Calculations with MACE-MPA-0 in MACE 0.3.16, one candidate at a time, are to find which of 11 crystals of space group P-3m1 that contain tin has a Debye temperature of 201.3 K within 10.0 K.

The mean atomic mass of each candidate is already known and is listed below.

```
candidate    mean atomic mass (u)
Ni6Cu2AuSn3                 86.03
CoNiSn2                     88.76
SnPb2Se3                   128.34
Ba3Ru2SnO9                  58.46
Ba3ZrSn2O9                  58.98
Sn3SeS2                     83.20
LiNiSn2                     75.76
CuPdSn2                    101.85
Sr3Ti2SnO9                  41.42
AuRhSn2                    134.32
Ba3Nb2SnO9                  57.37
```

In crystals of space group P-3m1 that contain tin, as earlier results show, the Debye temperature mostly falls as the mean atomic mass rises, being lower where the mean atomic mass is higher, and the choice follows this.

First, Sn3SeS2 is calculated, giving 219.2 K.

Since the result is too high, CoNiSn2 is taken next, with its higher mean atomic mass of 88.76 u. It gives 281.7 K.

For CoNiSn2, the result departs from the target despite the rule of thumb. The mean atomic mass is evidently not the only factor, and the search proceeds. Since the result is too high, SnPb2Se3 is taken next, with its higher mean atomic mass of 128.34 u. It gives 183.3 K.

This result is too low, so a crystal with a lower mean atomic mass is taken next: CuPdSn2, with a mean atomic mass of 101.85 u. It gives 200.4 K.

This crystal is therefore the one sought, found after four runs.